## Finding the biaxial strain in the (11-20) plane that gives La2O3 (P-3m1) its target band gap

At which biaxial strain in the (11-20) plane does the band gap of La2O3 (P-3m1) hit 5.29 eV, within 0.01 eV? We find out by running HSE06 calculations in the unnamed plane-wave code. Structural relaxation was done separately and earlier, with PBEsol. We can run the calculations at -4.5, -3, -1.5 and 0 % and at no other settings.

The first run, at 0 %, gives 5.34 eV. Run one was already at the end of the range, and the value was too high. That leaves one direction to go, so the next run used -1.5 %. Result: 5.27 eV. This one does not converge on a setting. The target, 5.29 eV, lies between what -1.5 % and 0 % give, and both are outside the tolerance. -1.5 % comes closest with 5.27 eV. Linear interpolation suggests about -1.1 % would hit it.